For Y2GaInO6 (P-6m2), I searched for the pressure that gives a mean nearest-neighbour distance of 2.0588 Å, within 0.0010 Å. The runs used PBE in VASP. The runs are limited to 0, 1.5, 3 and 6 GPa.

At 0 GPa, the first result is 2.0837 Å. The current value is too high. The relevant fact here is that pressure usually brings the atoms closer together. Following it, the next setting is 3 GPa. That run gives 2.0708 Å.

From the last two runs, a linear estimate gives about 5.8 GPa. The closest available choice is 6 GPa. The result there is 2.0590 Å. This one is within the tolerance. The search is finished.